### Identification of a crystal with a specified mean nearest-neighbour distance among crystals of four elements

The search concerns which of 12 crystals of four elements has a mean nearest-neighbour distance of 2.273 Å to within 0.020 Å. Candidates are evaluated one by one using optB88-vdW in CP2K 2026.2. The following table gives the mean atomic mass of each candidate, which is known in advance.

```
candidate              mean atomic mass (u)
Sc2GaIn3N6 (Cm)                       49.01
Al2Cu2SeS3 (C2)                       44.53
GaPt6SiGe (P-6)                      148.99
InAgAsCl (I2_12_12_1)                 83.27
GeBiSbS4 (R3m)                        75.94
Sc2Al3GaN6 (Cm)                       27.05
NbReSe2S2 (P-6m2)                     83.53
InCuBrCl (Amm2)                       73.43
HfMoTeSe3 (P3m1)                     106.49
ZrHfSn2O8 (Pmmm)                      52.93
AgAuTcCl6 (R3)                        68.28
AlIn2Sb2As (I-4m2)                    95.84
```

Candidates are selected on the basis that, for crystals of four elements, earlier results mostly link a higher mean atomic mass with a larger mean nearest-neighbour distance.

The search begins with Sc2Al3GaN6, for which a mean nearest-neighbour distance of 2.072 Å is calculated. Since this result is too low, a crystal with a higher mean atomic mass is selected next: ZrHfSn2O8, with 52.93 u, which gives 2.091 Å. The value falls short of the target, so a candidate with a higher mean atomic mass is chosen. For GeBiSbS4 (75.94 u), 2.623 Å is obtained. A straight line through the last two results places the target at a mean atomic mass of about 60.80 u. Of the remaining candidates, AgAuTcCl6 (68.28 u) lies closest and gives 2.405 Å. The search was concluded without a match. Based on the results obtained and the selection rule applied, the sought crystal is expected to have a mean atomic mass between 52.93 u and 68.28 u, but no untried candidate falls within this interval. The closest result, 2.405 Å, was obtained for AgAuTcCl6.